The question is which pressure gives AlInO3 (C2/m) a minimum direct gap of 4.117 eV, with a tolerance of 0.020 eV. Runs with HSE06@PBE in GPAW 26.7.0 settle it. The crystal structures used here come from an earlier relaxation with PBE. The calculations cover only the settings 0, 2, 4 and 6 GPa.

The first run, at 2 GPa, gives 4.222 eV. We are above the target but cannot yet tell which way to move, so we calculate at 0 GPa as well. This gives 4.113 eV. The result is close enough to the target of 4.117 eV, so no further run is needed.